Using PET-OMAD-S in UPET 0.3.1, the lattice parameter a of LaOs4As12 (Im-3) is calculated at several values of the pressure until it comes to 8.44 Å, within 0.01 Å. The available settings are 0, 3, 6 and 9 GPa. Runs at other values are not possible.

Starting at 0 GPa, the value comes out as 8.54 Å.

So far the result is too high. From physics we know that pressure usually shortens the lattice parameters. Following that, the next run is at 3 GPa, which gives 8.48 Å.

Drawing a straight line through the last two points puts the target near 5.0 GPa. We run at 6 GPa, the closest setting, and get 8.42 Å.

Since 3 GPa and 6 GPa are adjacent settings and the target 8.44 Å lies between their results, the search cannot go further. Neither result is within the tolerance. The closer is 6 GPa, giving 8.42 Å. A linear estimate between the two places the target at roughly 5.0 GPa.